**Zn3TeSeS (Cm): band gap as a function of strain along [010] under uniaxial stress**

The question is at which strain along [010] under uniaxial stress the band gap of Zn3TeSeS (Cm) reaches 1.82 eV, within 0.01 eV. Calculations with HSE06@PBE in GPAW answer it. The structures used here come from an earlier relaxation with PBE. The permitted settings are -2.4, -1.6, -0.8 and 0 %. Runs at other settings are not possible.

Run one is at 0 %. It gives 1.87 eV.
The opening run used the extreme setting at one end. Its value lay above the target. The remaining candidates all lie on one side of it. Of these, -1.6 % comes next. It yields 1.77 eV.
Drawing a straight line through the last two results gives about -0.80 %. The closest setting available is -0.8 %. It yields 1.82 eV.
This is close enough to the target. No further runs are needed.